A wanted effective electron mass among crystals that contain lithium

The aim is to find, among 11 crystals that contain lithium, one with an effective electron mass of 0.247 mₑ, to within 0.020 mₑ. Candidates are calculated one after another with mBJ, using VASP. Before these calculations, the structures had been relaxed with r2SCAN.

For each candidate, the band gap is already available from earlier work. The table lists them.

```
candidate           band gap (eV)
LiAlC2O6 (R-3)               7.07
LiBC (P6_3/mmc)              1.66
Li2CdSnS4 (Pmn2_1)           3.16
NaLiBi2O6 (R32)              1.28
NaLiB2C2 (P-3m1)             2.11
Li2BiSbO4 (Pmma)             0.85
LiTaO3 (R-3c)                4.61
LiNbO3 (R-3c)                3.27
Li3PO4 (Pnma)                9.00
Li2SbAsO6 (R3)               5.15
Li7SbO6 (R3)                 5.78
```

To choose among the candidates, we use what earlier results show for crystals that contain lithium: a larger band gap mostly comes with a larger effective electron mass. For Li2CdSnS4, the first candidate, the result is 0.421 mₑ. Since the value lies above the target, we take LiBC, whose band gap is smaller at 1.66 eV. Its result is 0.250 mₑ. This crystal is the one that was looked for, so the search stops here.